The task was to find which of 13 crystals that contain lithium had a band gap of 1.810 eV, within 0.100 eV. The band gap was calculated with LDA in GPAW for one candidate at a time. For the geometry, structures that had previously been relaxed with PBE+D3(BJ) were used. For all candidates, the mean atomic mass was already available, as shown in the table.

```
candidate         mean atomic mass (u)
LiPtSb3 (I4mm)                     113
LiInI2Br2 (P2/m)                    89
LiAsNF (R3m)                        29
LiH2N (P-42_1m)                      6
Li3AuH4O4 (Cm)                      24
Li3Al2GaS6 (C2)                     28
LiMo3S6 (P-3m1)                     49
LiInNCl (R3m)                       43
LiMo3Te6 (P-3m1)                   106
LiH2N (P4_2/ncm)                     6
LiAgAu2Br8 (P-1)                    96
LiInPCl (R3m)                       47
LiGaSe2 (P-6m2)                     59
```

For crystals that contain lithium, earlier results had shown that a higher mean atomic mass mostly went with a smaller band gap. The next candidate was chosen with this in mind. The first calculation was for LiGaSe2, and the result was 0.000 eV. Since the result was below the target, I moved to a lower mean atomic mass and took LiH2N (P-42_1m) (6 u). This gave 3.757 eV. The last two results, joined by a straight line, pointed to a mean atomic mass of about 33 u. The next candidate was therefore LiAsNF, with 29 u, and it gave 1.385 eV. A linear estimate based on the last two results gave a mean atomic mass of about 25 u. The closest remaining candidate, Li3AuH4O4 at 24 u, gave 1.947 eV. This was too high, so a crystal with a higher mean atomic mass was chosen next: Li3Al2GaS6, whose mean atomic mass was 28 u. It gave 1.756 eV. The result was within the tolerance, so this crystal was the one looked for.